Aim of this series: the strain along [0001] under uniaxial stress giving Ge3Sn (P3m1) a density of 5.350 g/cm³ within 0.008 g/cm³, found from runs with PBEsol in GPAW. Only the settings -2.4, -1.2, 0, +1.2 and +2.4 % were available for runs.

Started at -2.4 %. Result: 5.516 g/cm³. The value so far was too high. Since stretching a crystal usually lowers its density, the next run used -1.2 %, on the side this pointed to, and gave 5.475 g/cm³. A straight line through the last two runs reached the target at about +2.5 %. The nearest available setting was +2.4 %, which gave 5.353 g/cm³. This result was close enough to the target of 5.350 g/cm³, within the tolerance, and the search was finished.